The task is to find, among 9 crystals that contain aluminium, one whose bulk modulus equals 170.94 GPa within 5.00 GPa. Each candidate is calculated in turn with SevenNet at the SevenNet-0 level. For each candidate, the formation energy from earlier calculations is given in the table below.

```json
[
  {"candidate": "ScAl2N3", "structure": "I-4m2", "formation energy (eV/atom)": -1.449},
  {"candidate": "BaAl2SnO6", "structure": "P4/mmm", "formation energy (eV/atom)": -2.263},
  {"candidate": "AlGa2AsP2", "structure": "Cm", "formation energy (eV/atom)": -0.478},
  {"candidate": "AlGaSbAs", "structure": "Pm", "formation energy (eV/atom)": -0.277},
  {"candidate": "BeAl2Ni3", "structure": "P-3m1", "formation energy (eV/atom)": -0.590},
  {"candidate": "Al2Ga4Sb3P3", "structure": "P-4m2", "formation energy (eV/atom)": -0.271},
  {"candidate": "Ta3Al3C5", "structure": "P6_3/mmc", "formation energy (eV/atom)": -0.396},
  {"candidate": "AlInO3", "structure": "R3m", "formation energy (eV/atom)": -2.297},
  {"candidate": "Al3Ga2As2P3", "structure": "Cm", "formation energy (eV/atom)": -0.522}
]
```

Among crystals that contain aluminium, those with a higher formation energy have mostly been found to have a lower bulk modulus. The choice is guided accordingly. Starting with ScAl2N3, the result is 185.65 GPa. The value exceeds the target. Next, BeAl2Ni3 is chosen for its higher formation energy (−0.590 eV/atom), and 171.08 GPa is obtained. This is the crystal that was sought, and the search ends after two runs.